## Screening crystals of four elements by density: a guide for beginners

This search asks which of 11 crystals of four elements reaches a density of 5.73 g/cm³, with a tolerance of 0.10 g/cm³. The calculations use PET-OMat-S in UPET and treat the candidates one by one.

For each candidate the mean atomic mass is known in advance, as the following table shows.

```
candidate	structure	mean atomic mass (u)
YNi2P2C	I4/mmm	46.71
PtIr3Ru2Si3	Amm2	117.57
YAl2GaN4	P-42m	33.58
KTi2TaO6	P4mm	41.18
TaVSb2O10	Amm2	45.39
BaSrPd4As4	Cmmm	95.03
V8Al2C3N3	P3m1	33.72
Sc6GaInN8	Immm	35.40
La2AlBO6	P4/mmm	41.16
MgCuPCl	P4/mmm	38.57
AlGaB2N4	P3m1	21.79
```

A helpful pattern comes from earlier results for crystals of four elements: when the mean atomic mass is higher, the density is mostly higher too. We use this to decide where to look. To get started, we calculate MgCuPCl and obtain 3.63 g/cm³. Since the result is too low, the next candidate should have a higher mean atomic mass. YNi2P2C, at 46.71 u, gives 5.76 g/cm³. So this is the crystal we were looking for, with a result close enough to 5.73 g/cm³. The search took two runs.